The question here is what share of Ni replaced by Pt brings the volume per atom of NiSi (Pnma) to 11.8 Å³, within 0.2 Å³. Runs with r2SCAN in the unnamed code are used to find it. The data set contains runs for 0, 25, 50, 75 and 100 %, and for no other settings.

The first setting tried is 50 %, and the result is 13.6 Å³. The value is above the target, and a single run does not show the direction to take. A second run at 25 % gives 12.7 Å³.

From a straight line through the last two points, the target lies at about 0 %. The run at 0 %, which is closest to that, gives 11.9 Å³. This meets the target of 11.8 Å³ within the tolerance. The search took three runs in total.